The biaxial strain in the (0001) plane at which LaY (WC type) reaches a given density

To find the biaxial strain in the (0001) plane at which LaY (WC type) has a density of 5.721 g/cm³ (within 0.020 g/cm³), calculations were run with PBEsol using VASP 6.6.1. The data set contains runs for 0, +1.2, +2.4 and +3.6 %, and for no other settings.

At 0 %, the first calculation gives 5.769 g/cm³.

We know that stretching a crystal usually lowers its density. With the value so far too high, the next run is placed at +2.4 %. It gives 5.585 g/cm³.

One of the runs at 0 % and +2.4 % is above the target and the other below, so +1.2 % is tried next. It gives 5.678 g/cm³.

The search stops here without a setting that fits. The neighbouring settings 0 % and +1.2 % give results on both sides of 5.721 g/cm³, but both are outside the tolerance. The closer of the two is +1.2 %, with 5.678 g/cm³. A straight line between them suggests about +0.6 % as the point where the target would be met.